Solution: choosing one of the crystals that contain hafnium by its elastic constant C11

I search 13 crystals that contain hafnium for an elastic constant C11 of 315 GPa, allowing 20 GPa. One candidate at a time, I compute the elastic constant C11 with PET-OMat-S in UPET 0.3.1.

Earlier calculations give the volume per atom of each candidate, as listed below.

<table>
<tr><th>candidate</th><th>structure</th><th>volume per atom (Å³)</th></tr>
<tr><td>MgHfTlAg</td><td>F-43m</td><td>20.94</td></tr>
<tr><td>Ba2HfTe4</td><td>I4/mmm</td><td>38.94</td></tr>
<tr><td>Hf5SiN8</td><td>F-43m</td><td>12.50</td></tr>
<tr><td>Zr2HfW3N6</td><td>P-6</td><td>11.91</td></tr>
<tr><td>Hf3Ga2</td><td>P4/mbm</td><td>19.39</td></tr>
<tr><td>BaHfAl2O6</td><td>P4/mmm</td><td>10.71</td></tr>
<tr><td>HfTiNbN3</td><td>I4mm</td><td>10.92</td></tr>
<tr><td>HfNbN2</td><td>P4/mmm</td><td>11.34</td></tr>
<tr><td>HfCdBi2</td><td>R-3m</td><td>28.41</td></tr>
<tr><td>HfTi2N3</td><td>P-3m1</td><td>10.36</td></tr>
<tr><td>Hf2Nb2VN5</td><td>I4/mmm</td><td>10.96</td></tr>
<tr><td>Zr2Hf2CN3</td><td>R-3m</td><td>12.15</td></tr>
<tr><td>HfSiGe2</td><td>P-4m2</td><td>25.05</td></tr>
</table>

Among crystals that contain hafnium, a larger volume per atom has mostly gone with a lower elastic constant C11 in earlier results, and this guides my choice.

My first choice is HfTi2N3, which gives 434 GPa. Too high. I move to a larger volume per atom and choose Hf3Ga2 (19.39 Å³), which gives 219 GPa. A linear estimate from the last two results gives a volume per atom of about 15.36 Å³. The closest remaining candidate is Hf5SiN8 (12.50 Å³), which yields 332 GPa. This is the crystal I was looking for, found after three runs.